For CaHfNi4Si4 (C2/m), which strain along [100] under uniaxial stress gives a volume per atom of 13.901 Å³ within 0.007 Å³? Calculations with PBEsol in VASP answer this. Results can be obtained only for -2, -1, 0, +1 and +2 %.

Start at 0 %. Result: 13.962 Å³. The value so far is too high. Since stretching a crystal usually gives it more volume, the next setting is −1 %. It gives 13.928 Å³.

By a straight line through the last two results, the target lies at about −1.8 %. Closest setting: −2 %. It gives 13.897 Å³. That meets the target of 13.901 Å³ within the tolerance. No further runs are needed.

For reference, each run is listed below in sequence.

| strain (%) | volume per atom (Å³) |
|---|---|
| 0 | 13.962 |
| −1 | 13.928 |
| −2 | 13.897 |